Calculations at the PBE level in GPAW were used to locate the strain along [010] under uniaxial stress at which RbAgAu6S4 (Cm) attains a minimum direct gap of 0.82 eV, to within 0.01 eV. Runs can be carried out only at -2, -1, 0, +1 and +2 %, with no intermediate settings.

A first calculation at 0 % gives a value of 0.96 eV. As the value exceeds the target and one run alone gives no indication of direction, we tried +2 % next and obtained 0.82 eV. This agrees with the target of 0.82 eV within the tolerance, and the search therefore ends here.